Among 10 point defects in crystals that contain silicon, one is sought whose maximum gap near the Fermi level equals 1.66 eV to within 0.08 eV. Candidates are calculated in turn with r2SCAN, using VASP 6.6.1.

The distance to the site's neighbours of each candidate, known from earlier calculations, is listed in the table below.

| candidate | crystal structure | defect | mean distance to neighbours (Å) |
|---|---|---|---|
| SiGe9 | I-4m2 | Al-doped, cell of 30 atoms | 2.46 |
| Si3Ge5 | P3m1 | Al-doped, cell of 32 atoms | 2.43 |
| TiSiC2 | P3m1 | 6.25% B | 2.03 |
| SiGe4 | I-4m2 | 6.25% Al | 2.45 |
| SiGe5N8 | Pm | Ga-doped, cell of 28 atoms | 1.88 |
| ZnSiAs2 | I-42d | 25% Ga | 2.43 |
| Si3SnC4 | P-43m | N-doped, cell of 32 atoms | 2.00 |
| In2SiGeO7 | Cm | P-doped, cell of 33 atoms | 2.19 |
| LaScSi2O7 | C2 | 4.76% N | 1.71 |
| ZrSiGeSnO8 | Pm | 12.5% N | 2.00 |

Among point defects in crystals that contain silicon, a larger distance to the site's neighbours has generally gone together with a smaller maximum gap near the Fermi level in earlier results, and the search makes use of this. For Ga-doped SiGe5N8, the first candidate, the calculation yields 2.73 eV. As the result exceeds the target, the next candidate should have a larger distance to the site's neighbours. TiSiC2 with 6.25% B, with 2.03 Å, gives 0.54 eV. The value lies below the target. The search therefore turns to N-doped Si3SnC4, whose distance to the site's neighbours of 2.00 Å is smaller, and obtains 1.70 eV. Its value lies within the tolerance, and this crystal is accordingly the one that was sought. The search required three runs.